Calculations with TPSS in VASP 6.6.1 were used to locate the biaxial strain in the (0001) plane at which the Fermi velocity of Ti2CN (R-3m) came to 5.852 ×10⁵ m/s, within 0.010 ×10⁵ m/s. The crystal structures had been relaxed with r2SCAN before these calculations. Only the settings 0, +1, +2 and +3 % were available for the calculations.

At +1 %, the initial run resulted in 5.936 ×10⁵ m/s. The result exceeded the target. Since one run could not indicate the direction, a further run followed at +3 %, which gave 5.760 ×10⁵ m/s. Drawing a straight line through the last two points gave an estimate of about +2.0 %. The nearest available setting was +2 %, which gave 5.846 ×10⁵ m/s. The target was met at +2 %, with 5.846 ×10⁵ m/s, after three runs.